Candidates are 11 phosphorus-doped crystals that contain nitrogen. Want gap between filled and empty levels at 1.8 eV, within 0.1 eV. PBE in VASP 6.6.1, one at a time. The table lists the change in volume per atom for each candidate. These values come from earlier calculations.

\begin{tabular}{lrrr}
\hline
candidate & crystal structure & defect & change in volume (\%) \\
\hline
GaInN2 & P3m1 & P-doped, cell of 36 atoms & 3.4 \\
BN & wurtzite & P-doped, cell of 36 atoms & 5.1 \\
GaAlN2 & P-4m2 & P-doped, cell of 32 atoms & 4.3 \\
InN & wurtzite & P-doped, cell of 36 atoms & 2.9 \\
In4AsN3 & P-43m & P-doped, cell of 32 atoms & 3.0 \\
InAlN2 & Cm & P-doped, cell of 36 atoms & 3.3 \\
Na2LiC3N3O3 & Cm & P-doped, cell of 36 atoms & 5.3 \\
TaNO & P2\_1/c & P-doped, cell of 24 atoms & 2.8 \\
GaN & zinc blende & P-doped, cell of 32 atoms & 4.0 \\
Ga2InN3 & P3m1 & P-doped, cell of 36 atoms & 3.4 \\
NiN2O6 & Pa-3 & P-doped, cell of 36 atoms & 3.6 \\
\hline
\end{tabular}

Among phosphorus-doped crystals that contain nitrogen, earlier results link a larger change in volume per atom to a larger gap between filled and empty levels in most cases. The choice follows this.

First candidate: P-doped InAlN2. Gap between filled and empty levels: 0.6 eV. Too low a result points to a larger change in volume per atom, and P-doped GaN, at 4.0 %, is calculated next, yielding 1.1 eV. Linear estimate for change in volume per atom: 5.0 %. P-doped BN is closest among those left, with 5.1 %. Value 4.2 eV. From the last two results, a straight line points to a change in volume per atom of about 4.2 %. Ran P-doped GaAlN2 (4.3 %): 1.8 eV. This is the crystal we were looking for. The search ends.